Problem: at which biaxial strain in the (11-20) plane does the density of MoSn3S8 (R-3m) reach 4.141 g/cm³, within 0.010 g/cm³? Calculations with PBE in GPAW answer this. The set of settings for which results can be obtained is limited to -3.6, -2.4, -1.2 and 0 %.

The search begins at 0 %, where the value is 4.077 g/cm³. The value so far is too low. Since stretching a crystal usually lowers its density, the next run uses -2.4 %. It gives 4.209 g/cm³. A straight line through the last two runs reaches the target at about -1.2 %. The nearest available setting is -1.2 %, which gives 4.144 g/cm³. The deviation from the target 4.141 g/cm³ is within the tolerance. The search ends here.